**Finding a suitable electron affinity among films with (110) faces**

Among 12 films with (110) faces, the aim was to find one with an electron affinity of 2.973 eV, within 0.090 eV. Each candidate was calculated separately with PBE+D3 in SIESTA. The atomic positions and cell shapes came from an earlier relaxation with PBEsol. Earlier calculations had given the band gap for each candidate, as shown in the following table.

\begin{tabular}{lrrr}
\hline
candidate & crystal structure & film & band gap (eV) \\
\hline
Rb2Se3(110) & Cmc2\_1 & 6.2 Å & 1.4 \\
SiO2(110) & rutile & 8.9 Å & 3.4 \\
CsSrCl3(110) & Cmcm & 8.3 Å & 5.1 \\
AlSb(110) & zinc blende & 8.7 Å & 0.7 \\
MgZnO2(110) & P4/mmm & 6.4 Å & 1.5 \\
AlAs(110) & zinc blende & 14.1 Å & 0.8 \\
Cs2InAgF6(110) & Fm-3m & 6.4 Å & 2.7 \\
ZnSnSb2(110) & I-42d & 4.4 Å & 0.6 \\
LuPO4(110) & I4\_1/amd & 4.8 Å & 4.4 \\
Ag3IBr2(110) & I4/mmm & 11.6 Å & 1.3 \\
NaAgO(110) & I4/mmm & 6.6 Å & 1.6 \\
MgO(110) & rock salt & 11.9 Å & 2.2 \\
\hline
\end{tabular}

Since earlier results for films with (110) faces mostly paired a larger band gap with a smaller electron affinity, this was used to decide which candidate to try. First, Cs2InAgF6(110) was calculated, giving an electron affinity of 3.361 eV. Since the result was above the target, I moved to a larger band gap and took SiO2(110) (3.4 eV). This gave 4.365 eV. With SiO2(110), the value moved away from the target instead of toward it. This showed that the band gap alone did not decide the result, and the search was continued. Because the result was too high, the search turned to a larger band gap. CsSrCl3(110), with a band gap of 5.1 eV, gave 1.543 eV. A linear estimate based on the last two results gave a band gap of about 4.2 eV. The closest remaining candidate, LuPO4(110) at 4.4 eV, gave 2.941 eV. The result was within the tolerance, so this crystal was the one looked for.